## The minimum direct gap of crystals that contain aluminium and the search for a prescribed value

One of 11 crystals that contain aluminium with a minimum direct gap of 5.413 eV, within a tolerance of 0.100 eV, is sought. The candidates are calculated in turn with PBE0@PBE, using GPAW. All calculations were performed on structures that had been relaxed with PBEsol beforehand.

The mean atomic mass of each candidate is already known and is listed in the table below.

| candidate | structure | mean atomic mass (u) |
|---|---|---|
| AlGa3In2N6 | P3m1 | 46 |
| Al2CdSe4 | I-4 | 69 |
| Li2AlInTe4 | I-4 | 83 |
| Al2InN3 | Cc | 35 |
| AlInO3 | R3c | 38 |
| Al2GaIn3As3P3 | Cm | 65 |
| LaAlInN3 | P3m1 | 54 |
| Sr2NbAlO6 | P4/mmm | 39 |
| Al3GaO6 | Pm | 25 |
| Al2GaInSe6 | Pm | 71 |
| TaAlO4 | Pbcn | 45 |

The selection makes use of the observation, from earlier results for crystals that contain aluminium, that a higher mean atomic mass is mostly accompanied by a smaller minimum direct gap.

As the first candidate, Al2InN3 is taken. Its minimum direct gap comes out as 3.878 eV.

This result is too low, so a crystal with a lower mean atomic mass is taken next: Al3GaO6, with a mean atomic mass of 25 u. It gives 5.476 eV.

With this, the crystal that was sought has been found.